# Finding the pressure that gives Zr2Sn2SeS7 (P3m1) a target lattice parameter a

This brief looks for the pressure at which Zr2Sn2SeS7 (P3m1) has a lattice parameter a of 3.6335 Å, to within 0.0020 Å. The calculations use PBE+D3(BJ) and are run with VASP. For reference, the available settings are 0, 0.5, 1 and 2 GPa, and no others.

The first run, at 0 GPa, gives 3.6646 Å. The current value is too high. From physics, pressure usually shortens the lattice parameters, so the search steps to 0.5 GPa. This gives 3.6563 Å. A straight line through the last two runs reaches the target at about 1.87 GPa. The nearest available setting is 2 GPa, which gives 3.6333 Å. The value is now close enough to 3.6335 Å, and the search ends after three runs.

Below, the runs described in this text are set out in the order they were done.

| pressure (GPa) | a (Å) |
|---|---|
| 0 | 3.6646 |
| 0.5 | 3.6563 |
| 2 | 3.6333 |